The aim is to find the biaxial strain in the (0001) plane at which NaSn2As2 (R-3m) has a volume per atom of 25.27 Å³ (tolerance 0.05 Å³). Calculations were run with PET-OMAD-S in UPET. The available settings are limited to -1.5, -0.75, 0, +0.75 and +1.5 %.

Run 1 is at 0 % and gives 25.49 Å³. The current value is too high, and stretching a crystal usually gives it more volume. The search therefore continued with −1.5 %, which produced 25.01 Å³.

Drawing a straight line through the last two results puts the target near −0.69 %. At −0.75 %, the nearest setting available, the value is 25.25 Å³. This is within the tolerance of the target, so the search ends here.